# Tuning the strain normal to the plane of GaP (zinc blende) by biaxial strain in the (001) plane

The question is: what biaxial strain in the (001) plane brings the strain normal to the plane of GaP (zinc blende) to -2.24 %, to within 0.20 %? The calculations use PBEsol in Quantum ESPRESSO. For this question, the set of allowed settings is fixed: -2.4, -1.2, +1.2 and +2.4 %.

The first setting tried is +1.2 %, which gives -1.08 %. At this point the result is too high. It is known that a crystal that is stretched in a plane usually gets thinner across it. Applying this, the next setting is +2.4 %, and the run gives -2.18 %. This is within the tolerance, so the search ends.